Calculations with CP2K, using PBE, are employed to determine the strain along [1-100] under uniaxial stress at which the volume per atom of PtRu3 (R-3m) equals 14.161 Å³ to within 0.020 Å³. Calculations are, however, available only at -4.5, -3, -1.5 and 0 %, so the answer must be drawn from these settings alone.

Starting at 0 %, one obtains 14.283 Å³.
-1.5 % is the setting taken next. The reasoning is straightforward: the value is at present too high, and stretching a crystal usually gives it more volume. At -1.5 % the calculation gives 14.174 Å³.
With the target met to within the tolerance, nothing further is required.